The task is to locate the pressure at which GaSb (zinc blende) reaches a minimum direct gap of 0.42 eV, with a tolerance of 0.02 eV. Calculations were done with LDA in ABINIT 10.8.3. Only the following settings can be checked: 1, 2, 3 and 4 GPa.

Starting at 1 GPa yields 0.20 eV. Too low at the extreme setting means every candidate left lies on one side of it. The next run uses 3 GPa and returns 0.43 eV.

This lies within tolerance of the target of 0.42 eV, and the search ends after two runs. An exact value of 0.42 eV would correspond to roughly 2.91 GPa, interpolated between runs.